**Identification of a crystal with a prescribed density among crystals that contain antimony**

Which of 10 crystals that contain antimony has a density of 9.88 g/cm³, to within 0.20 g/cm³, is determined by calculating one candidate after another with LDA in GPAW. For all candidates, the mean atomic mass is available beforehand. The values are listed below.

| candidate | mean atomic mass (u) |
|---|---|
| YSc3Pt4Sb4 (P-43m) | 124.26 |
| Bi2SbSe3 (P-3m1) | 129.44 |
| Ba2SbPS6 (Fm-3m) | 61.98 |
| Al3SbAs2 (I-4m2) | 58.76 |
| Al3SbP2 (P3m1) | 44.11 |
| Ga2In2SbAs2P (Pmm2) | 83.96 |
| Mg2NiAgSb2 (P-4m2) | 76.45 |
| AlIn2Sb3 (I-4m2) | 103.65 |
| Ca2Mg3CdSb4 (Cm) | 75.25 |
| AlIn3Sb4 (I-42m) | 107.31 |

Earlier results for crystals that contain antimony show that those with a higher mean atomic mass mostly have a higher density. This was used to guide the choice of candidates.

1. The search is started with Mg2NiAgSb2, which gives 6.52 g/cm³.
2. Since the value is too low, the search moves to a higher mean atomic mass. For YSc3Pt4Sb4, with 124.26 u, 9.86 g/cm³ is obtained.

This is within the tolerance of the target, 9.88 g/cm³, and this crystal is therefore identified as the one sought. The search ended after two runs.